Using PBEsol in VASP 6.6.1, we looked for the biaxial strain in the (010) plane at which the mean nearest-neighbour distance of Ga2AsP (Cm) equals 2.405 Å to within 0.002 Å. The calculations can only be carried out at 0, +1.2, +2.4 and +3.6 %, so the answer has to come from among these settings.

A first run at 0 % comes out at 2.360 Å. Our current value is too low. Physics points the way here: stretching a crystal usually moves its atoms apart. Following that, we moved to +2.4 % and obtained 2.389 Å. The linear estimate from the last two runs is about +3.7 %. The closest setting we can use is +3.6 %, which yields 2.404 Å. This meets the tolerance, and the search is finished.